## Picking a crystal by its density: a look at crystals of space group P321

Which of 9 crystals of space group P321 has a density of 4.89 g/cm³, within 0.30 g/cm³? To find out, we calculate the density with PBEsol in VASP, one candidate at a time.

Each candidate's mean atomic mass is known in advance, as the table shows:

```
candidate,mean atomic mass (u)
GeSnO4,43
SnSiO4,35
LiAu2F6,57
TiGeO4,31
SnCO4,32
Ta3Nb2VN6,72
TaNbN2,75
Si2GeSnO8,31
TiSiO4,23
```

Earlier results for crystals of space group P321 offer a useful guide: those with a higher mean atomic mass mostly have a higher density as well.

1. The search begins with Si2GeSnO8, giving 2.85 g/cm³.
2. The result is below the target, so we turn to a crystal with a higher mean atomic mass, namely GeSnO4 (43 u), which gives 3.47 g/cm³.
3. A linear estimate from the last two results points to a mean atomic mass near 70 u. Of those still untested, Ta3Nb2VN6 is closest at 72 u, and it comes out at 10.90 g/cm³.
4. The value lies above the target. A crystal with a lower mean atomic mass should help, so LiAu2F6 (57 u) is next, giving 6.70 g/cm³.

The trail ends here without a match. The pattern in the data points to a mean atomic mass somewhere between 43 u and 57 u, but no candidate that is still untested lies in that range. Of the crystals we did try, GeSnO4 came nearest, with 3.47 g/cm³.